Using SCAN in VASP, we calculate the degree of spin polarisation near the Fermi level of 9 crystals of the CsCl type one at a time until one lies within 2 % of 64 %. Before the calculations, each structure was relaxed using PBEsol. Each candidate's mean atomic mass is already available. The table lists it.

| candidate | mean atomic mass (u) |
|---|---|
| CoPd | 82.68 |
| FePd | 81.13 |
| FeNi | 57.27 |
| GdCu | 110.40 |
| MnW | 119.39 |
| GdCd | 134.83 |
| CoNi | 58.81 |
| CoCu | 61.24 |
| FePt | 125.46 |

Earlier results for crystals of the CsCl type suggest a rule. Those with a higher mean atomic mass mostly show a lower degree of spin polarisation near the Fermi level, and this steers the choice. First we calculate GdCd: the degree of spin polarisation near the Fermi level is 1 %. We need a higher value and therefore a lower mean atomic mass. The next candidate, CoCu (61.24 u), yields 65 %. This is the crystal the search was looking for.